This search looks for a crystal among 12 crystals that contain oxygen whose density comes to 9.212 g/cm³, to within 0.200 g/cm³. Each is calculated in turn with PBEsol in the unnamed plane-wave code.

Candidates with their known mean atomic mass:

```
candidate,structure,mean atomic mass (u)
TiGeO4,Cmmm,30.75
ZrHfPb2O6,P4/mmm,78.01
LiGaO2,P4_12_12,27.17
SrNiS2O,Cmcm,45.29
Sc3InO,Pm-3m,53.14
Pr2TiCdO6,Fm-3m,53.81
HgO2,Pa-3,77.53
ZrTi3O8,Pm,30.23
VMnO3,R3c,30.78
Sr2NbRuO6,P4/mmm,46.52
LiMn2O3,C2/c,27.47
Bi4IBr3O4,Pm,105.54
```

Among crystals that contain oxygen, earlier results link a higher mean atomic mass to a higher density in most cases. The search uses this to pick the next candidate.

The first crystal calculated is Sr2NbRuO6, with a density of 6.218 g/cm³.

Result too low. Next candidate ZrHfPb2O6, mean atomic mass 78.01 u, higher than before. Result 9.194 g/cm³.

This crystal is the one the search was looking for.